The task is to find which of 10 crystals of space group Imma has a mean nearest-neighbour distance of 1.9501 Å, within 0.0400 Å. The mean nearest-neighbour distance is calculated for one candidate at a time with PBE in GPAW. The mean atomic mass of each candidate is already known and is listed below.

| candidate | mean atomic mass (u) |
|---|---|
| LuAlSn | 106.9 |
| RbTeSeO6 | 43.1 |
| Hf2GeN4 | 69.4 |
| SrHfO3 | 62.8 |
| BaCaCl2F2 | 47.7 |
| LuInSn | 136.2 |
| LuGaSn | 121.1 |
| Ba2ZrHfSO5 | 65.6 |
| MgF2 | 20.8 |
| AlGaH6 | 12.8 |

For crystals of space group Imma, earlier results indicate that the mean nearest-neighbour distance is mostly larger where the mean atomic mass is higher. This trend is used to select the next candidate.

The first candidate is LuInSn, with a calculated mean nearest-neighbour distance of 3.1256 Å. Since the value exceeds the target, the search moves to a lower mean atomic mass and takes RbTeSeO6 (43.1 u). Its result is 2.0591 Å. The last two results, taken on a straight line, reach the target at a mean atomic mass of approximately 33.6 u. The candidate closest to this value is MgF2 (20.8 u), for which the result is 1.9279 Å. The result agrees with the target of 1.9501 Å within the tolerance, and this crystal is therefore the one that was sought.